One of 12 crystals that contain iridium is wanted whose density of states near the Fermi level is 1.230 states/eV per atom within 0.020 states/eV per atom. The density of states near the Fermi level comes from PBE runs in CP2K, one crystal per run. Geometries come from an earlier relaxation with PBEsol. The candidates and their known mean atomic mass:

```
candidate          mean atomic mass (u)
AlCuIr (P3m1)                     94.25
TaIrRuGe (P4mm)                  136.72
ZrV2IrSi4 (Pm)                    62.21
RhIr3 (I4/mmm)                   169.89
PdIr (R-3m)                      149.32
TiCo4Ir2W (Amm2)                 106.48
Mn2Au3Ir3 (P-4m2)                159.68
Al2Cd4AgIr (R3m)                 100.46
AlAg2Ir2As (P4mm)                117.01
Ir6Ru (C2/m)                     179.20
IrRuGePb (P4mm)                  143.28
BaMgIrO4 (I4mm)                   59.69
```

Earlier results for crystals that contain iridium show that those with a higher mean atomic mass mostly have a higher density of states near the Fermi level. This guides the choice of candidates.

1. ZrV2IrSi4 comes first and gives 0.547 states/eV per atom.
2. Too low, so next comes a crystal with a higher mean atomic mass: PdIr, at 149.32 u. It gives 1.221 states/eV per atom.

This is the crystal that was looked for. Total: two runs.